Which thickness of a hydrogen-capped film with (010) faces gives SiGe (Ama2) a band gap of 3.281 eV, allowing 0.070 eV? The answer comes from calculations with PBE0@PBE, run in GPAW. The crystal structures had been relaxed with PBEsol before these calculations. Runs can only be done at 5.5, 11.1, 16.6 and 22.2 Å. Nothing in between is available.

We start at 16.6 Å and obtain 2.048 eV. Too low so far, and one run alone gives no direction. At 22.2 Å, the second run yields 1.894 eV. Wrong direction: the next setting is 5.5 Å, on the opposite side, and it yields 3.328 eV. This meets the tolerance, which ends the search after three runs.